Searching among crystals that contain aluminium for a wanted Young's modulus

Among 11 crystals that contain aluminium, one with a Young's modulus of 59.2 GPa is wanted. Results within 4.0 GPa count as a match. The Young's modulus comes from MACE-MPA-0 calculations in MACE 0.3.16, done for one candidate after another. Earlier calculations provide the mean nearest-neighbour distance of all candidates. These values are listed below.

```json
[
  {"candidate": "TiAl2Ni", "structure": "Heusler", "mean nearest-neighbour distance (Å)": 2.6153},
  {"candidate": "Al2InCu3O6", "structure": "C2/m", "mean nearest-neighbour distance (Å)": 1.9086},
  {"candidate": "AlSb", "structure": "Pa-3", "mean nearest-neighbour distance (Å)": 2.6801},
  {"candidate": "ZnAlGaSe4", "structure": "I-4", "mean nearest-neighbour distance (Å)": 2.4437},
  {"candidate": "AlGa3Cu4O8", "structure": "P-3m1", "mean nearest-neighbour distance (Å)": 1.9037},
  {"candidate": "Al3Co", "structure": "Imm2", "mean nearest-neighbour distance (Å)": 2.4630},
  {"candidate": "TiAlN2", "structure": "P-4m2", "mean nearest-neighbour distance (Å)": 1.9241},
  {"candidate": "AlGaAu", "structure": "half-Heusler", "mean nearest-neighbour distance (Å)": 2.6469},
  {"candidate": "Sc2Al4GaInO12", "structure": "P-1", "mean nearest-neighbour distance (Å)": 1.8461},
  {"candidate": "LuZnAlPd", "structure": "F-43m", "mean nearest-neighbour distance (Å)": 2.8363},
  {"candidate": "Li4AlGa3O8", "structure": "C2", "mean nearest-neighbour distance (Å)": 1.8627}
]
```

We use a trend to guide the search. For crystals that contain aluminium, earlier results link a larger mean nearest-neighbour distance to a lower Young's modulus in most cases. I started with Li4AlGa3O8. The calculation gives 116.5 GPa. The value lies above the target. A crystal with a larger mean nearest-neighbour distance is therefore next. This is ZnAlGaSe4, at 2.4437 Å. The result is 60.6 GPa. This crystal meets the target. No further candidates need to be checked.